Which of 9 crystals of space group C2/m has a formation energy of -0.492 eV/atom, within 0.070 eV/atom? I calculate the formation energy candidate by candidate with r2SCAN in GPAW.

I use the known mean atomic mass of each candidate, given in this table:

| candidate | mean atomic mass (u) |
|---|---|
| W3MoSi6Ge2 | 80.1 |
| ZrTiSi4 | 41.9 |
| ScBN2 | 20.9 |
| Hf4Ti3N7 | 68.3 |
| TiTaAl2C4 | 41.4 |
| Sn8TeSe7 | 101.9 |
| Hg2Pb3Se5 | 141.8 |
| TiTa2NbC4 | 68.8 |
| CaFeClO2 | 32.7 |

For crystals of space group C2/m, earlier results show the mean atomic mass and the formation energy mostly rising together: a higher mean atomic mass, a higher formation energy. I choose the candidates with this in mind.

I begin with CaFeClO2 and obtain a formation energy of -2.294 eV/atom.

The value is below the target. I move to Hg2Pb3Se5, whose mean atomic mass is higher (141.8 u), and obtain -0.446 eV/atom.

This is the crystal sought. The search is complete.